## Locating a chosen density of states near the Fermi level among films that contain cobalt

Among 13 films that contain cobalt, we look for one whose density of states near the Fermi level comes to 0.795 states/eV per atom, allowing 0.020 states/eV per atom. The density of states near the Fermi level is obtained with r2SCAN in VASP 6.6.1, candidate by candidate.

As a starting point, the mean nearest-neighbour distance of each candidate is taken from earlier calculations and shown in the table.

| candidate | crystal structure | film | mean nearest-neighbour distance (Å) |
|---|---|---|---|
| CoPtSiGe(010) | Pmc2_1 | 6.0 Å | 2.2891 |
| CoPtO2(11-20) | R-3m | 8.4 Å | 1.9078 |
| LiCoAs(001) | P4/nmm | 6.1 Å | 2.4359 |
| CoNiGe2(010) | Pmc2_1 | 11.7 Å | 2.3026 |
| TiAl2CoNi2(010) | Amm2 | 8.1 Å | 2.3567 |
| HfCoNiSi2(100) | P4/nmm | 3.7 Å | 2.2650 |
| NbAlCo2(110) | P4/mmm | 5.9 Å | 2.4966 |
| CoWP(001) | Pnma | 6.7 Å | 2.2346 |
| LuCoCuP2(100) | I-4m2 | 5.6 Å | 2.3425 |
| Al2CoNi(100) | P2_1 | 9.1 Å | 2.3676 |
| CoNiSi2(010) | Pmc2_1 | 5.8 Å | 2.2072 |
| TiCoSiGe(100) | Pmn2_1 | 3.8 Å | 2.3426 |
| FeCo3(111) | Cu3Au type | 4.0 Å | 2.4061 |

For films that contain cobalt, earlier results link a larger mean nearest-neighbour distance to a higher density of states near the Fermi level in most cases. The choice of the next candidate follows this rule.

1. A first calculation, for Al2CoNi(100), yields a density of states near the Fermi level of 0.531 states/eV per atom.
2. This is too low, so a crystal with a larger mean nearest-neighbour distance comes next: NbAlCo2(110), with 2.4966 Å. It gives 0.781 states/eV per atom.

The crystal sought is therefore this one, found within the tolerance of the target after two runs.